Screening crystals that contain thallium for a given effective hole mass

The task is to find, among 12 crystals that contain thallium, a crystal whose effective hole mass is 1.116 mₑ within 0.040 mₑ. Calculations with PBEsol in VASP 6.6.1 treat one candidate after another. Earlier calculations give the minimum direct gap of each candidate:

| candidate | structure | minimum direct gap (eV) |
|---|---|---|
| Na4TlBrCl4 | R-3m | 3.84 |
| TlTcO4 | I4_1/a | 2.28 |
| ScTlSe2 | R-3m | 0.92 |
| AlGa3TlP5 | R3m | 0.58 |
| RbTlTe | Pnma | 1.40 |
| LaTlSe2 | R-3m | 1.98 |
| CsRbTl2BrCl5 | Imm2 | 1.33 |
| KTlI2 | P-3m1 | 2.79 |
| Tl2IBr | P4/mmm | 1.48 |
| HfTlCu3Se4 | P-43m | 1.78 |
| Tl3SbO3 | R3m | 1.59 |
| Hf2TlSbO6 | Amm2 | 2.59 |

The choice of candidate follows a pattern seen earlier for crystals that contain thallium. Where the minimum direct gap is larger, the effective hole mass is mostly larger as well.

Starting with LaTlSe2, we obtain an effective hole mass of 0.314 mₑ. Too low. The next candidate should have a larger minimum direct gap, so we take KTlI2 (2.79 eV). Its result is 1.099 mₑ. With a value this close to the target of 1.116 mₑ, this crystal is the answer, found after two runs.